### A crystal of required Debye temperature, sought among crystals of space group Imm2

Candidates are drawn from 11 crystals of space group Imm2, and for each in turn the Debye temperature is calculated with PET-OMAD-S in UPET. The aim is a value of 296 K, within 9 K.

The following table gives, for each candidate, the mean nearest-neighbour distance as found in earlier calculations.

```
candidate    mean nearest-neighbour distance (Å)
Nb6AsP5                                    2.523
Hf4NbC3N2                                  2.244
Ti3Al6CuPt2                                2.671
Al4GaIn2As7                                2.480
Si4Ge4SnC                                  2.299
TiRuMo2C2                                  2.031
In2BAsP2                                   2.188
Al2BAs2P                                   2.185
CsRbGeI5Br                                 2.963
Ga3AsPN                                    2.206
NbW2Mo                                     2.733
```

The choice is guided by earlier results for crystals of space group Imm2, in which a larger mean nearest-neighbour distance is mostly accompanied by a lower Debye temperature.

The first candidate is Ga3AsPN, with a Debye temperature of 388 K. The result exceeds the target. The next candidate is therefore Al4GaIn2As7, whose mean nearest-neighbour distance is larger at 2.480 Å, and it yields 302 K. As the value meets the target of 296 K within the tolerance, the search ends with this crystal.